Here is the search for a maximum zone-centre phonon frequency without LO shift of 527.61 cm⁻¹, within 30.00 cm⁻¹, among 16 crystals that contain zinc. The maximum zone-centre phonon frequency without LO shift was calculated for one candidate at a time, with PET-MAD-S 1.6 in UPET. Here are the candidates with their mean atomic mass, which we already know:

| candidate | mean atomic mass (u) |
|---|---|
| ScZn3B (Pm-3m) | 50.38 |
| Y6ZnGaC2 (Fm-3m) | 69.26 |
| Zn4Te2SeS (P3m1) | 78.47 |
| CaZn2Cu3 (Cmmm) | 60.25 |
| Zn3Cd3C2S2 (Cmm2) | 62.15 |
| LuYZnOs (F-43m) | 129.87 |
| ZnPb3Te4 (Cmmm) | 149.67 |
| MgZnS2 (P3m1) | 38.45 |
| MgZn3Sb2S (P4/mmm) | 70.86 |
| ZnCdW2O8 (P2) | 56.12 |
| MgZnCd4S6 (P3m1) | 60.97 |
| ZnSiSbP (R3m) | 61.55 |
| Ca4Li2ZnCd (R-3m) | 44.00 |
| ZnAg2SiH8 (P3m1) | 26.44 |
| Zn4CdSeS4 (R3m) | 58.11 |
| ZnSnN2 (R3m) | 53.03 |

Earlier results for crystals that contain zinc show that those with a higher mean atomic mass mostly have a lower maximum zone-centre phonon frequency without LO shift, and I used that to guide the choice. ZnPb3Te4 was calculated first and gave a maximum zone-centre phonon frequency without LO shift of 123.05 cm⁻¹. That is too low, so the next candidate had a lower mean atomic mass: LuYZnOs, at 129.87 u. It gave 180.47 cm⁻¹. The value falls short, which calls for a lower mean atomic mass. MgZn3Sb2S, with 70.86 u, gave 292.50 cm⁻¹. Being below the target, this pointed towards a lower mean atomic mass, so I took ZnCdW2O8 next, with a mean atomic mass of 56.12 u, and got 875.60 cm⁻¹. A straight line through the last two results puts the target at a mean atomic mass of about 64.92 u. Of those left, Zn3Cd3C2S2 comes nearest with 62.15 u, and it gave 651.47 cm⁻¹. Being above the target, this pointed towards a higher mean atomic mass, so I took Y6ZnGaC2 next, with a mean atomic mass of 69.26 u, and got 518.99 cm⁻¹. So this is the crystal in question, and the search ended after six runs.